# Searching crystals of space group P3m1 that contain sulfur for a wanted band gap

The aim here is to find, among 12 crystals of space group P3m1 that contain sulfur, one with a band gap of 1.5 eV to within 0.1 eV. Each candidate is calculated in turn using PBEsol in Quantum ESPRESSO.

The table below summarizes what earlier calculations give for the formation energy of each candidate.

```
candidate,formation energy (eV/atom)
Cd4HgS5,-0.54
Cd2HgSeS2,-0.46
Mn2CuSe2S,-0.30
CaZn2SeS2,-1.06
Cd8Te4SeS3,-0.45
Zn3BeS4,-0.86
ZnSnPbS3,-0.48
BaHfS3,-1.65
Mg5HgTe3S3,-0.87
Mg3HgTe2SeS,-0.82
BaTiS3,-1.42
ZnSiCS,-0.20
```

Earlier work on crystals of space group P3m1 that contain sulfur suggests a helpful rule for them: where the formation energy is higher, the band gap is mostly smaller. This guides the choice. We begin with Mn2CuSe2S, whose band gap comes out as 0.0 eV. That is too low, so we turn to a crystal with a lower formation energy: Mg5HgTe3S3, whose formation energy is -0.87 eV/atom. It gives 0.3 eV. The last result is too low, which points to a crystal with a lower formation energy. For BaTiS3, with -1.42 eV/atom, we get 0.7 eV. Too low, so a lower formation energy is called for. The next choice is BaHfS3, at -1.65 eV/atom, and it yields 1.5 eV. So this crystal is the one sought, found in four runs.